This search concerned the share of Sr replaced by Pb needed for SrTe (rock salt) to reach a mean nearest-neighbour distance of 3.2682 Å, within 0.0040 Å. The mean nearest-neighbour distance was calculated with PET-OMAD-S, using UPET 0.3.1. Only the settings 0, 25, 50, 75 and 100 % were available for the runs.

The first value obtained, at 75 %, was 3.2464 Å. Too low a value had been obtained, and with only one run the direction was unclear. At 100 %, the second run gave 3.2202 Å. A linear estimate from the last two runs put the target at about 54 %, so the next run was made at the nearest available setting, 50 %. It gave 3.2660 Å. The run at 50 % gave 3.2660 Å, which met the target of 3.2682 Å after three runs in all.